Which of 14 crystals that contain oxygen has an effective electron mass of 1.644 mₑ, within 0.030 mₑ? To find out, we calculate the effective electron mass for one candidate after another with PBE in CP2K. Before these calculations, all structures were relaxed with PBEsol. We start from the band gap of each candidate, which earlier calculations provide, as shown in the following table.

```
candidate      structure  band gap (eV)
ScIn3O6              R32           2.22
NbInPb2O6         P4/mmm           0.93
MgTeH2O5            C2/c           2.65
HfSi2SnO8           P3m1           2.96
Mg3ZnO4             P3m1           2.12
Y2O3               P-3m1           4.23
LaYAl2O6           I-42m           3.62
WTeO6             P4/mbm           0.42
Li2CO3            P2_1/m           4.97
Lu2MgO4           I4/mmm           3.32
ScAl2BiO6          I-42m           2.50
Sr4ZrTi3O12         Pmmm           2.03
Li4Hf2SiGeO10      P-4m2           4.91
Al2Ga2GeO8            Cm           2.96
```

For crystals that contain oxygen, earlier results suggest that the band gap and the effective electron mass mostly rise together, so those with a larger band gap tend to have a larger effective electron mass. This guides the choice.

Starting with Li4Hf2SiGeO10, the effective electron mass is 0.680 mₑ.

Because the result is too low, we choose Li2CO3 next, whose band gap of 4.97 eV is larger. Its value is 1.647 mₑ.

With this result the search is complete, as this crystal is the one we set out to find.